Which of 11 crystals that contain cobalt has a Sommerfeld coefficient of 5.068 mJ/(K²·mol of atoms), within 0.600 mJ/(K²·mol of atoms)? Candidates are calculated one at a time with PBEsol+DMFT in w2dynamics 1.1.5 on the bands of Quantum ESPRESSO 7.5. All crystal structures had previously been relaxed using PBEsol. The calculations assume a paramagnet at 600 K. The maximum instantaneous d-shell moment of each candidate is known from earlier calculations. The values are listed below.

```
candidate,structure,max. instantaneous moment of a d shell (μB)
Co6NiPd,Pmm2,1.650
TaNbCo4,F-43m,1.746
CoW,Pmma,1.465
Co4Ni,Immm,1.615
TaAlCoRu,P4mm,1.451
TiCoGe,P-62m,1.614
Co7Ni,Fm-3m,1.601
Co3Rh,Cu3Au type,1.639
CoPt2,I4/mmm,1.797
GaCo4Ru3,P4/mmm,1.559
Co2PdPt,Pmmm,1.883
```

The choice of candidates is guided by earlier results for crystals that contain cobalt. In these, the Sommerfeld coefficient is mostly larger when the maximum instantaneous d-shell moment is larger.

For CoW, the first candidate, the Sommerfeld coefficient is 2.394 mJ/(K²·mol of atoms). Since the value is too low, GaCo4Ru3 is taken next for its larger maximum instantaneous d-shell moment of 1.559 μB. The result is 5.324 mJ/(K²·mol of atoms). The crystal therefore meets the target. No further candidates were examined.